Choosing among crystals that contain nitrogen by their densities of states near the Fermi level

The task is to find, among 14 crystals that contain nitrogen, one whose density of states near the Fermi level is 0.48 states/eV per atom to within 0.02 states/eV per atom. Each candidate is calculated separately with rev-vdW-DF2 in Quantum ESPRESSO 7.5. The structures used here come from an earlier relaxation with PBEsol. For all candidates, the mean atomic mass is known in advance:

```
candidate  structure  mean atomic mass (u)
TaNbN2         P-6m2                    75
Ti4WN5          Immm                    45
Zr2TiNbN4       Pmmm                    47
MgN2          I4/mmm                    17
TiNbMo2N4       Pmmm                    49
Hf2TiNbN4       Pmmm                    69
SrN2          I4/mmm                    39
AlGaSbN         P3m1                    58
HfN        NiAs type                    96
Ta2NbN3           Cm                    83
AlGaAsN         P3m1                    46
InFePN          Pmm2                    54
ZnN2          I4/mmm                    31
Ti4VN5          Immm                    31
```

Earlier results for crystals that contain nitrogen show that those with a higher mean atomic mass mostly have a lower density of states near the Fermi level. This guides the choice.

1. We begin with TaNbN2. Its density of states near the Fermi level comes out as 0.19 states/eV per atom.
2. The result is below the target. We therefore turn to a crystal with a lower mean atomic mass, namely SrN2 (39 u), and obtain 0.50 states/eV per atom.

Since this result lies within the tolerance, this crystal is the one sought.